**Density of states near the Fermi level of MnNiTe2 (P-3m1) as a function of thickness of a film with (10-10) faces**

The task: find the thickness of a film with (10-10) faces at which the density of states near the Fermi level of MnNiTe2 (P-3m1) comes to 0.542 states/eV per atom, within 0.006 states/eV per atom. The runs use WC in SIESTA 5.4.2. The geometry was not relaxed here. That step used PBE beforehand. We may pick from 3.5, 7, 10.5 and 14.1 Å. No other setting can be run.

First try: 10.5 Å. This gives 0.555 states/eV per atom. Too high, then. With one run, the direction is not yet clear. We try 7 Å next and get 0.646 states/eV per atom. That step went the wrong way. So 14.1 Å, on the other side, comes next. It gives 0.541 states/eV per atom. This is within the tolerance. The search ends.